The question is which of 10 yttrium vacancies has a defect formation energy of 6.9 eV, within 0.3 eV. I calculated the defect formation energy for one candidate at a time, with PBE in Quantum ESPRESSO 7.5. Here is the maximum shift of a host atom of each candidate, taken from earlier calculations.

| candidate | crystal structure | defect | max. shift of a host atom (Å) |
|---|---|---|---|
| YSc3Al2N6 | P3m1 | Y vacancy, cell of 47 atoms | 0.1 |
| YSc2N3 | C2/m | Y vacancy, cell of 23 atoms | 0.1 |
| YTaO4 | P2/c | Y vacancy, cell of 23 atoms | 0.3 |
| LaYO3 | P3m1 | Y vacancy (site 2 of 3), cell of 44 atoms | 1.0 |
| Na3CaYSe4 | P-43m | Y vacancy, cell of 35 atoms | 0.7 |
| LaYAl2O6 | R32 | Y vacancy, cell of 39 atoms | 0.2 |
| YB2 | P6/mmm | Y vacancy, cell of 23 atoms | 0.0 |
| YSc2AlN4 | P2 | Y vacancy (site 1 of 2), cell of 31 atoms | 0.2 |
| Y2MgTe4 | P-6m2 | Y vacancy, cell of 27 atoms | 0.2 |
| YSc2InN4 | R3m | Y vacancy, cell of 31 atoms | 0.2 |

The choice was guided by earlier results for yttrium vacancies. In those, a larger maximum shift of a host atom mostly came with a higher defect formation energy. The Y vacancy in LaYO3 came first. Its defect formation energy is 11.9 eV. That is too high. So the next candidate has a smaller maximum shift of a host atom: the Y vacancy in Na3CaYSe4, at 0.7 Å. It gives 7.6 eV. Too high, so I picked the Y vacancy in YTaO4, whose maximum shift of a host atom is smaller at 0.3 Å. Its result is 14.2 eV. With the Y vacancy in YTaO4, the rule of thumb failed. Other factors besides maximum shift of a host atom matter here. As the result lies above the target, the Y vacancy in YSc3Al2N6 is chosen next for its smaller maximum shift of a host atom of 0.1 Å. It yields 6.9 eV. That matches the target of 6.9 eV. The search ends with this crystal, after four runs.